**Screening of crystals that contain tin for a target formation energy**

This section describes a search among 15 crystals that contain tin for a formation energy of -1.4148 eV/atom (tolerance 0.1000 eV/atom). Candidates were calculated sequentially with WC in SIESTA.

The mean nearest-neighbour distance of each candidate, as known from earlier calculations, is listed in the table below.

```
candidate      structure  mean nearest-neighbour distance (Å)
Ti2GeSnO8           Cmm2                                1.942
NiCu4AgSn2           R3m                                2.577
MnCu2SnS4          I-42m                                2.321
SiGeSn2O8            P-1                                1.870
NaSn2BiO6         P4/mmm                                2.193
Hf2SiSnO8             Pm                                1.951
WSnO5                 Pm                                1.914
Cu2AgAu3Sn2           Pm                                2.763
LiTlSnSb2          P-4m2                                2.971
CaSn                Cmcm                                3.075
Au2SnPbO4          P-3m1                                2.094
SiGe2SnO8           Imm2                                1.860
Cs2GeSnBr6          P4/m                                2.977
Zr2GeSnO8           Cmm2                                1.999
Cu2AgAuPd2Sn2         Pm                                2.734
```

Previous results for crystals that contain tin show a general tendency for the formation energy to be higher when the mean nearest-neighbour distance is larger, and candidates were chosen with this in mind. The calculation for SiGeSn2O8, the first candidate, gives -1.9248 eV/atom. Since the result is too low, a candidate with a larger mean nearest-neighbour distance was selected, namely NaSn2BiO6 (2.193 Å), which gives -1.4432 eV/atom. The target of -1.4148 eV/atom is met by NaSn2BiO6, at -1.4432 eV/atom, after two runs in total.